We look for the strain along [010] under uniaxial stress that brings the volume per atom of HfTi3O8 (Pmmm) to 11.01 Å³, within 0.01 Å³, using PBEsol calculations in GPAW. The accessible settings are limited to -0.8, 0, +0.8 and +1.6 %.

The search starts at 0 %, which gives 10.95 Å³.

So far the value is too low, and stretching a crystal usually gives it more volume. Hence the next run uses +0.8 %. Result: 11.01 Å³. This matches the target of 11.01 Å³ within the tolerance, so the search ends after two runs.